The search is among 8 crystals of space group C2. The target is an effective electron mass of 0.330 mₑ, within 0.030 mₑ. Calculations are made singly, with RPBE in SIESTA. Before these calculations, the structures had been relaxed with PBEsol. Earlier work provides band gap for each candidate, as listed in the following table.

<table>
<tr><th>candidate</th><th>band gap (eV)</th></tr>
<tr><td>Ge3CO8</td><td>3.551</td></tr>
<tr><td>Si3GeO8</td><td>4.847</td></tr>
<tr><td>LaYTa2O8</td><td>4.056</td></tr>
<tr><td>Si2GeSnO8</td><td>3.530</td></tr>
<tr><td>Si4GeSnO12</td><td>3.853</td></tr>
<tr><td>Sn3CO8</td><td>1.094</td></tr>
<tr><td>TaNbAl2S8</td><td>1.484</td></tr>
<tr><td>LuYTa2O8</td><td>4.083</td></tr>
</table>

Earlier results for crystals of space group C2 show that those with a larger band gap mostly have a larger effective electron mass. This is used to guide the choice. The search begins with Ge3CO8. It gives 0.538 mₑ. The result is too high. A smaller band gap is therefore sought. TaNbAl2S8 is chosen (1.484 eV), and it gives 0.768 mₑ. For TaNbAl2S8, the value moved the wrong way. The band gap is therefore not the only factor. The search goes on. Next, with a smaller band gap: Sn3CO8 (1.094 eV), giving 0.335 mₑ. This is the crystal that was looked for, and the search ends.